### Tuning the formation energy of PdBiSe (P2_13) through the share of Se replaced by Te

To find the share of Se replaced by Te at which PdBiSe (P2_13) has a formation energy of -0.2795 eV/atom, within 0.0030 eV/atom, a series of optB88-vdW calculations was run in SIESTA. Runs can be performed at 0, 25, 50, 75 and 100 %, and at no settings in between.

At 0 %, the first calculation gives a value of -0.3376 eV/atom. The opening run sat at one end of the available settings, and the value it produced was too low. The remaining candidates all lie on one side, so 50 % comes next. Its result is -0.2931 eV/atom. A straight line through the last two runs reaches the target at about 65 %. The nearest available setting is 75 %, which gives -0.2782 eV/atom. The value is close enough to the target, and the search ends after three runs.